## Screening crystals that contain nickel by Young's modulus

Question: which of 9 crystals that contain nickel reaches a Young's modulus of 147 GPa, within 1 GPa? I answer it one calculation at a time, with EAM in LAMMPS. Each candidate's volume per atom, taken from earlier calculations, is shown below.

\begin{tabular}{lrr}
\hline
candidate & structure & volume per atom (Å³) \\
\hline
NiCu4 & C2/m & 11.724 \\
Fe4Co3Ni & Im-3m & 11.409 \\
Fe4Ni2PdPt & Pmm2 & 12.088 \\
Ni4Pt & R-3m & 11.629 \\
Co3Ni4Pd & P2/m & 11.567 \\
Fe2Co3Ni3 & P-4m2 & 11.177 \\
Co6NiPt & Pmm2 & 11.386 \\
AlNi & R-3m & 12.237 \\
CoNi6Cu & P4/mmm & 11.043 \\
\hline
\end{tabular}

Earlier results for crystals that contain nickel show that those with a larger volume per atom mostly have a lower Young's modulus. I use this to choose candidates. First candidate: Fe4Co3Ni. Result: 165 GPa. That is above the target. Next is NiCu4, with a larger volume per atom of 11.724 Å³. Result: 147 GPa. This is the crystal I was looking for.